At what pressure does the volume per atom of Sr2MgNb2PbO9 (P-3m1) come to 12.608 Å³ within 0.070 Å³? I determined this with PET-OMat-S calculations in UPET. The available runs cover 0, 5, 10, 15 and 20 GPa and nothing in between.

The first run, at 0 GPa, gives 13.444 Å³. At this point the value was too high, and it is known that pressure lowers the volume per atom. Following that, I tried 5 GPa, which gave 12.988 Å³. Drawing a straight line through the last two results puts the target at about 9.2 GPa. At 10 GPa, the nearest setting I can use, the result is 12.608 Å³. This lies close enough to the target of 12.608 Å³, and I stopped after three runs.